We want to find the biaxial strain in the (0001) plane at which InSe (P-6m2) attains a density of 5.72 g/cm³, to within 0.02 g/cm³. This is done with a series of calculations using PBE+D3(BJ) in VASP. For this question we are restricted to runs at -3, -1.5, 0, +1.5 and +3 %.

At 0 %, the initial run gives a value of 5.49 g/cm³.

The result up to this point is too low. It is known that stretching a crystal usually lowers its density, so the setting has to be shifted accordingly, and with -3 % the calculation gives 5.71 g/cm³.

The result is close enough to the target value of 5.72 g/cm³ to fall within the tolerance, and the search is complete after two runs.